This exercise finds the biaxial strain in the (001) plane giving In4Te2SeS (I-4m2) a mean nearest-neighbour distance of 2.842 Å, within 0.002 Å. All runs are PET-MAD-S 1.6 calculations in UPET 0.3.1. Only the settings 0, +1.5, +3 and +4.5 % are available for runs.

The search begins at 0 %, with a result of 2.865 Å.

The first result, taken at an end of the range, was too high. This leaves only one direction open. Running with +3 % gives 2.841 Å.

The value is close enough to the target, so the search ends after two runs.

An interpolation between the runs places exactly 2.842 Å at about +2.88 %.